## Target density for YAs (rock salt): a search over the pressure

To find the pressure for which the density of YAs (rock salt) is 5.783 g/cm³ (within 0.010 g/cm³), I ran a series of r2SCAN calculations in VASP. Only 0, 1.5, 3 and 4.5 GPa can be used as settings.

The first run, at 0 GPa, gives 5.505 g/cm³. I found the value to be too low. As pressure raises the density, the next setting to try was 1.5 GPa, and it gave 5.604 g/cm³.

A linear estimate from the last two points gives about 4.2 GPa, so I chose the nearest available setting, 4.5 GPa. This yields 5.787 g/cm³. This is within the tolerance of the target, so I stopped the search here.